To find a crystal among 11 crystals that contain silicon with a mean nearest-neighbour distance of 2.35 Å (within 0.03 Å), I calculated candidates one at a time using PBEsol in the unnamed code. For all candidates, the mean atomic mass is known beforehand:

| candidate | structure | mean atomic mass (u) |
|---|---|---|
| HfSi4PbN8 | Pm | 43.58 |
| SiGe2Pb | P3m1 | 95.14 |
| CeRu2Si2 | I4/mmm | 79.69 |
| Si2Ge3SnN8 | C2 | 36.06 |
| Si7Ge | Amm2 | 33.65 |
| Si3Ge | P2/m | 39.22 |
| Si2GeSnO8 | Imm2 | 31.29 |
| Sr6SiGeO2 | P4/mmm | 65.84 |
| Ta2W3Si5Ge5 | Cm | 94.47 |
| Si3N4 | Fd-3m | 20.04 |
| MoSi2C3 | P3m1 | 31.36 |

Earlier results for crystals that contain silicon show that those with a higher mean atomic mass mostly have a larger mean nearest-neighbour distance, which helps guide the choice.

I began with Si2Ge3SnN8 and got a mean nearest-neighbour distance of 1.78 Å. Too low. Moving to a higher mean atomic mass, the next candidate is CeRu2Si2 at 79.69 u, giving 2.53 Å. From a linear estimate, the target should be near a mean atomic mass of 69.22 u. Among the remaining crystals, Sr6SiGeO2 (65.84 u) is closest and gives 2.70 Å. Here Sr6SiGeO2 breaks the rule of thumb, moving away from the target, so more than mean atomic mass matters. With the last result too high, Si3Ge follows (mean atomic mass 39.22 u, which is lower), and it gives 2.36 Å. Close enough: this is the crystal that was wanted.